PBE calculations in VASP, done one candidate at a time, are used to find which of 12 crystals that contain aluminium has a formation energy within 0.1000 eV/atom of -0.7610 eV/atom. The table below gives the mean nearest-neighbour distance for each candidate, taken from earlier calculations.

| candidate | structure | mean nearest-neighbour distance (Å) |
|---|---|---|
| Al4W4BiSb3 | Imm2 | 2.786 |
| Cr3Al4C6 | R-3m | 2.009 |
| Mn4AlGaP4 | C2/m | 2.360 |
| Al2In2SbAs2P | Pmm2 | 2.534 |
| EuAl2Ga2 | I4/mmm | 2.707 |
| Al2SiO5 | Cmcm | 1.793 |
| AlCu6Sn | Pmm2 | 2.601 |
| LuScAlBiO6 | R3 | 2.041 |
| AlAg | CsCl type | 2.803 |
| HfAlSiC | R3m | 2.312 |
| Al3GaIn2N6 | P1 | 1.955 |
| Sc2AlGaIn2N6 | Cm | 2.004 |

Earlier results for crystals that contain aluminium show that those with a larger mean nearest-neighbour distance mostly have a higher formation energy, and we use this to guide the choice.

Al2In2SbAs2P is the first candidate. Its result is -0.2861 eV/atom. Because the last result is too high, the next choice is HfAlSiC, a crystal with a smaller mean nearest-neighbour distance (2.312 Å). It gives -0.2789 eV/atom. Contrary to the rule of thumb, HfAlSiC takes us away from the target. More than the mean nearest-neighbour distance is at play, so the search continues. Since the result is above the target, the next candidate should have a smaller mean nearest-neighbour distance. We choose Cr3Al4C6 (2.009 Å), which gives 0.1193 eV/atom. With Cr3Al4C6, the result moved the wrong way. The rule of thumb is only a rough guide, and the mean nearest-neighbour distance is not all that matters. We carry on. Because the last result is too high, the next choice is Al2SiO5, a crystal with a smaller mean nearest-neighbour distance (1.793 Å). It gives -2.8419 eV/atom. A linear estimate from the last two results places the target near a mean nearest-neighbour distance of 1.945 Å. The nearest remaining candidate is Al3GaIn2N6 (1.955 Å), which yields -0.7402 eV/atom. This matches the target of -0.7610 eV/atom within the tolerance, so this crystal is the one we were looking for, found after five runs.